### Search among crystals of space group C2/m for a target formation energy

The question was which of 12 crystals of space group C2/m has a formation energy of -1.737 eV/atom, within 0.080 eV/atom. We calculated the formation energy for one candidate at a time with r2SCAN in the unnamed plane-wave code. We used the known mean atomic mass of the candidates, listed here.

| candidate | mean atomic mass (u) |
|---|---|
| Na7Ag2P3 | 39.13 |
| In2NiAu | 121.33 |
| GaInTe3 | 113.47 |
| Co3Ir2Si10 | 56.14 |
| NbMo3N4 | 54.60 |
| Al2InCu3O6 | 37.95 |
| Hf2TiNbO8 | 52.15 |
| IrRu | 146.64 |
| Ca2Mg4TeS5 | 38.77 |
| In3Sn | 115.79 |
| YIn2Cu3O6 | 50.43 |
| NiCuPd2Sn4 | 101.24 |

Earlier results had shown that, for crystals of space group C2/m, the mean atomic mass and formation energy mostly rise together, a higher mean atomic mass going with a higher formation energy. This informed the choice.

A first calculation for In2NiAu gave -0.197 eV/atom.

The value was above the target. We moved to a lower mean atomic mass and took Co3Ir2Si10 (56.14 u), which gave -0.443 eV/atom.

Since the result was too high, we chose Al2InCu3O6, with a lower mean atomic mass (37.95 u). Its result was -1.926 eV/atom.

The last two results, on a straight line, pointed to a mean atomic mass of about 40.27 u. Among those left, Na7Ag2P3 (39.13 u) was nearest. Its result was -0.264 eV/atom.

This was too high, so a crystal with a lower mean atomic mass came next: Ca2Mg4TeS5, whose mean atomic mass is 38.77 u. It gave -1.783 eV/atom.

That matched the target of -1.737 eV/atom, and no further crystals were checked.